### A target maximum zone-centre phonon frequency without LO shift among crystals of space group C2/m

Using CP2K and LDA, the maximum zone-centre phonon frequency without LO shift of 14 crystals of space group C2/m is calculated one candidate at a time until a value of 220 cm⁻¹ within 10 cm⁻¹ is found. Values of volume per atom from earlier calculations are available for all candidates. They are given below.

| candidate | volume per atom (Å³) |
|---|---|
| InSe | 24.9 |
| GePb3 | 26.2 |
| InS | 22.1 |
| CaZnO2 | 11.4 |
| Si2Ge | 20.2 |
| Ga3Ge | 17.7 |
| Ca5SeS4 | 22.4 |
| InTe | 30.1 |
| Ni3Sn2Sb2 | 17.4 |
| Ge7TeSe6 | 21.6 |
| Ca2Si2Te3S3 | 23.5 |
| InBiSe3 | 25.8 |
| CdSn2PbS4 | 22.7 |
| AlPN2 | 12.0 |

For crystals of space group C2/m, earlier results indicate that the maximum zone-centre phonon frequency without LO shift is mostly lower where the volume per atom is larger. Candidates are chosen accordingly. The search starts with GePb3, which gives 113 cm⁻¹. With the result too low, Ca2Si2Te3S3 is calculated next, as its volume per atom of 23.5 Å³ is smaller. The value obtained is 480 cm⁻¹. By linear estimate, the target corresponds to a volume per atom of about 25.4 Å³. The next candidate is therefore InBiSe3, whose volume per atom is 25.8 Å³. It gives 194 cm⁻¹. A straight line through the last two results puts the target at a volume per atom of about 25.6 Å³. Of the remaining candidates, InSe comes nearest (24.9 Å³) and gives 218 cm⁻¹. This result is close enough to 220 cm⁻¹, and the crystal is taken as the one sought. In total, four runs were made.